**Selection from films that contain boron by ionisation energy**

Among 9 films that contain boron, an ionisation energy of 4.3 eV (tolerance 0.1 eV) is sought. Each candidate is calculated in turn with PBE using CP2K 2026.2. The structures used here come from an earlier relaxation with PBEsol. Candidates and their band gap, from prior calculations:

| candidate | crystal structure | film | band gap (eV) |
|---|---|---|---|
| LaB6(111) | Pm-3m | 4.8 Å | 0.16 |
| InBP2(11-20) | R3m | 5.4 Å | 0.22 |
| LiGeBO4(100) | I-4 | 6.8 Å | 2.48 |
| CsBSe3(001) | P2_1/c | 5.9 Å | 1.64 |
| NbBO4(110) | I4_1/amd | 6.6 Å | 2.70 |
| Ga5B2N7(110) | – | 11 Å, B at the surface | 1.32 |
| B2PN(11-20) | R3m | 7.2 Å | 0.19 |
| Sc5Al3B2N10(11-20) | – | 8 Å, B at the surface | 0.69 |
| CuBS2(110) | I-42d | 5.3 Å | 1.14 |

For films that contain boron, previous results link a larger band gap to a higher ionisation energy in most cases, which informs the next choice.

The search starts with LiGeBO4(100), which gives 5.9 eV. Since the value is above the target, a candidate with a smaller band gap follows: Ga5B2N7(110), at 1.32 eV. Result: 6.2 eV. The result for Ga5B2N7(110) lies further from the target, although the band gap suggested otherwise. The search continues with this in mind. To bring the value down, LaB6(111) is taken next, with a smaller band gap of 0.16 eV. It gives 4.1 eV. Linear estimate: band gap about 0.27 eV. Nearest remaining candidate: InBP2(11-20), at 0.22 eV. Result: 4.3 eV. This is the crystal that was looked for, after four runs.